The question was at which strain along [001] under uniaxial stress the density of Sc2Al2InN5 (I4/mmm) would reach 5.139 g/cm³, within 0.005 g/cm³. Calculations with PBEsol in VASP 6.6.1 were used to answer it. No settings other than -2, -1, 0, +1 and +2 % could be used for the runs.

The first run, at 0 %, gave 5.194 g/cm³.

The current result was too high. As stretching a crystal usually lowers its density, the setting was moved to +1 %, where the value came out at 5.169 g/cm³.

A straight line through the last two runs reached the target at about +2.2 %. The nearest available setting was +2 %, which gave 5.142 g/cm³.

With this value inside the tolerance, the search was complete after three runs.